This search looks for the share of Pd replaced by Ag at which the density of MgPdSb (half-Heusler) equals 6.22 g/cm³, to within 0.03 g/cm³. All runs are done with PBEsol in VASP 6.6.1. The available settings are 0, 25, 50, 75 and 100 %, and no others can be run.

The first run, at 50 %, gives 6.53 g/cm³.

This is above the target, and one run cannot tell which way to move. A second run at 100 % gives 6.22 g/cm³. That meets the target within the tolerance, so the search finishes with two runs.